### A target minimum direct gap among crystals that contain aluminium

Which of 15 crystals that contain aluminium has a minimum direct gap of 1.2 eV, within 0.1 eV? We calculate the minimum direct gap one candidate at a time with LDA in GPAW. The candidates and their mean nearest-neighbour distance, as found in earlier calculations, are these:

| candidate | structure | mean nearest-neighbour distance (Å) |
|---|---|---|
| Ca2NbAlO6 | Fm-3m | 2.03 |
| Nb3Al3N8 | P-6 | 1.85 |
| LiAl2AgS4 | I-4 | 2.29 |
| Mg2NbAlO6 | Fm-3m | 2.00 |
| Al3InAs4 | Pm | 2.45 |
| AlIn3As3P | P3m1 | 2.50 |
| GaAlN2 | P4/mmm | 2.06 |
| ZnAlCuSe3 | Cm | 2.36 |
| Al2InAs2P | P3m1 | 2.42 |
| LaTiAlSnO6 | F-43m | 2.05 |
| LuScAl2O6 | I-42m | 1.91 |
| Al2GaAs2P | Imm2 | 2.38 |
| Al2SbP | R3m | 2.43 |
| GaAlAs2 | P3m1 | 2.44 |
| Al2InAsP2 | P3m1 | 2.41 |

For crystals that contain aluminium, earlier results show that the minimum direct gap is mostly smaller where the mean nearest-neighbour distance is larger. We let this guide the search.

For GaAlN2, the first crystal calculated, the minimum direct gap is 2.2 eV. That result is too high, so a crystal with a larger mean nearest-neighbour distance comes next: LiAl2AgS4, whose mean nearest-neighbour distance is 2.29 Å. It gives 2.9 eV. This step, to LiAl2AgS4, went against the expected trend and away from the target. So the mean nearest-neighbour distance is only part of the picture, and the search continues. Since the result is too high, AlIn3As3P, whose mean nearest-neighbour distance is larger at 2.50 Å, was calculated next, giving 0.3 eV. From the last two results, a linear estimate places the target at a mean nearest-neighbour distance of about 2.43 Å. Among the candidates left, Al2SbP with 2.43 Å is nearest. It gives 0.5 eV. Because the result is too low, Al2GaAs2P is calculated next. Its mean nearest-neighbour distance of 2.38 Å is smaller, and it yields 1.6 eV. The linear estimate from the last two results points to a mean nearest-neighbour distance near 2.40 Å. The nearest remaining crystal is Al2InAsP2 (2.41 Å), which gives 1.1 eV. This crystal meets the target, and the search ends after six runs.